# Locating a target shear modulus among crystals of three elements

For a set of 14 crystals of three elements, a candidate with a shear modulus of 147.88 GPa, within 4.00 GPa, was sought. The calculations were performed with the unnamed plane-wave code and PBE, one candidate at a time. The following table lists the candidates together with their volume per atom, taken from earlier calculations.

| candidate | structure | volume per atom (Å³) |
|---|---|---|
| In4P3N | P-43m | 23.5 |
| ZnBe3Se4 | P-43m | 18.8 |
| GaInO3 | P6_3/mmc | 12.0 |
| VCoSi2 | Pmmm | 11.8 |
| V2In4O7 | P-3m1 | 18.4 |
| Sc4Se3O3 | R32 | 17.4 |
| MnPd2Sb | Pm-3m | 17.2 |
| SnSeS | R3m | 26.3 |
| LiAg3O2 | R-3m | 16.7 |
| AlNiCu2 | F-43m | 12.1 |
| Mg4TeSe3 | R3m | 28.7 |
| TiNbAl6 | Cmmm | 16.0 |
| Ti2Nb3N5 | R-3m | 10.3 |
| CdHg2S3 | P3m1 | 26.6 |

Among crystals of three elements, a larger volume per atom has been found in earlier results to go mostly with a lower shear modulus, and the selection was guided accordingly.

For LiAg3O2, the first candidate, the shear modulus was calculated as 6.61 GPa. Since the value fell short of the target, Ti2Nb3N5, with a smaller volume per atom of 10.3 Å³, was calculated next, yielding 149.02 GPa. A value of 149.02 GPa was found for Ti2Nb3N5, which meets the target. The search thus required two runs.